The goal is a film height of 7.630 Å for Ge2P2Te (single layer), within 0.007 Å. We vary the biaxial strain in its plane and calculate with r2SCAN+D3(BJ) in GPAW. Calculations are available only at -2.4, -1.2, 0 and +2.4 %.

A first run at -2.4 % yields 7.704 Å.

The search began at an end of the available settings. That result exceeds the target. The next candidate is -1.2 %, on the only side left. It yields 7.663 Å.

Drawing a straight line through the last two results points to about -0.2 %. At the nearest setting, 0 %, the result is 7.627 Å.

This is within the tolerance of the target, so the search stops.